The task here is to find the share of Ga replaced by Al that brings the formation energy of Ga4SbAs2P (P-42m) to -0.30 eV/atom, with a tolerance of 0.01 eV/atom. The answer comes from calculations with PET-OMat-S using UPET 0.3.1. Calculations are available only at the following settings: 0, 25, 50, 75 and 100 %.

We start at 50 % and obtain -0.33 eV/atom. The result is too low, but one run says nothing about the direction. A second run at 25 % gives -0.30 eV/atom. With this, the target of -0.30 eV/atom is met within the tolerance, and the search is complete.